### The strain along [100] under uniaxial stress at which La2MgZrO6 (P2_1/c) reaches a given minimum direct gap

This part of the data set asks at which strain along [100] under uniaxial stress the minimum direct gap of La2MgZrO6 (P2_1/c) reaches 4.202 eV, within 0.006 eV. The answer comes from calculations with PBEsol in VASP. The settings covered by the runs are -0.75, 0, +0.75 and +1.5 %. No other settings can be checked with this data.

The first run, at 0 %, gives 4.245 eV. This is too high. With one run it is not yet clear which way to go, so a second run is made at +0.75 %. It gives 4.218 eV. A linear estimate from the last two runs gives about +1.19 %. The next run is therefore at +1.5 %, the nearest available setting, and the result is 4.187 eV. No setting meets the tolerance. The target of 4.202 eV lies between the results for +0.75 % and +1.5 %, which are neighbouring settings, but neither result is close enough. The closest is +1.5 %, with 4.187 eV. A straight line between the two results reaches 4.202 eV at about +1.14 %.